Calculations with LDA+SOC in GPAW 26.7.0 are used to identify the thickness of a film with (010) faces that brings the density of states near the Fermi level of NbW (Cmmm) to 0.823 states/eV per atom, within 0.020 states/eV per atom. The calculations rest on crystal structures obtained beforehand by relaxation with r2SCAN. Only the settings 4.5, 6.8, 9.1 and 11.3 Å are accessible to calculation.

The first run, at 9.1 Å, gives 0.881 states/eV per atom. As the value is too high and the direction of change is not yet known, a second run at 11.3 Å is performed, with a result of 0.813 states/eV per atom. The result is therefore close enough to the target of 0.823 states/eV per atom, and the search ends after two runs.